How to pick, from molybdenum vacancies, a crystal with a given defect formation energy

The task is to pick out, from 8 molybdenum vacancies, one that has a defect formation energy of 2.64 eV within 0.09 eV. We calculate the defect formation energy for a single candidate at a time with rev-vdW-DF2, run in Quantum ESPRESSO.

Earlier calculations have already provided the outward shift of the neighbours for every candidate, as shown in the table below.

| candidate | crystal structure | defect | mean outward shift of neighbours (Å) |
|---|---|---|---|
| TiMoTe2Se2 | P-6m2 | Mo vacancy, cell of 23 atoms | 0.027 |
| TiMo3Te6Se2 | P3m1 | Mo vacancy (site 3 of 3), cell of 35 atoms | -0.084 |
| Mo2Te3S | P3m1 | Mo vacancy (next to 6 Te), cell of 23 atoms | -0.094 |
| NbMoTe2Se2 | P-6m2 | Mo vacancy, cell of 23 atoms | -0.072 |
| TaMoSe4 | P-6m2 | Mo vacancy, cell of 23 atoms | -0.002 |
| NbMoTeSe3 | P3m1 | Mo vacancy, cell of 23 atoms | 0.018 |
| MoTeSe | P6_3mc | Mo vacancy, cell of 23 atoms | -0.063 |
| W2Mo2TeSe7 | Pm | Mo vacancy (next to 5 Se and 1 Te), cell of 23 atoms | -0.066 |

We can let earlier results guide the search. Among molybdenum vacancies, those with a larger outward shift of the neighbours have mostly also shown a higher defect formation energy.

1. Our first choice is the Mo vacancy in NbMoTeSe3. Its defect formation energy turns out to be 4.86 eV.
2. This is too high, so we next try a crystal with a smaller outward shift of the neighbours: the Mo vacancy in Mo2Te3S, whose outward shift of the neighbours is -0.094 Å. It gives 2.71 eV.

That is close enough to 2.64 eV, which makes this crystal the one we wanted. We needed two runs to find it.